Goal: find which of 11 crystals that contain zinc has a band gap of 3.0 eV, within 0.1 eV. Candidates are calculated one at a time with N12 in VASP 6.6.1.

For each candidate, the formation energy from earlier calculations is listed below.

| candidate | formation energy (eV/atom) |
|---|---|
| ZnSnSbP (Cc) | -0.083 |
| MgZn5Te6 (Pmm2) | -0.437 |
| ZnWO4 (P2/c) | -1.913 |
| HfTiZn2O6 (R3) | -2.484 |
| TiZn2SnO6 (R3) | -1.949 |
| ZnGeAs2 (I-42d) | -0.138 |
| MgZnS2 (R-3m) | -0.736 |
| ZrTiZn2O6 (R3) | -2.442 |
| BaZn3O4 (Cmmm) | -1.507 |
| Zn2Sn2As3P (C2) | -0.164 |
| ZnSnSb2 (I-42d) | -0.027 |

Earlier results for crystals that contain zinc show that those with a higher formation energy mostly have a smaller band gap. This guides the choice.

Run 1, ZnSnSb2: 0.0 eV. Below target. The next candidate, HfTiZn2O6, has a lower formation energy of -2.484 eV/atom and gives 3.1 eV. With the target, 3.0 eV, met, this is the crystal sought. The search ends after two runs.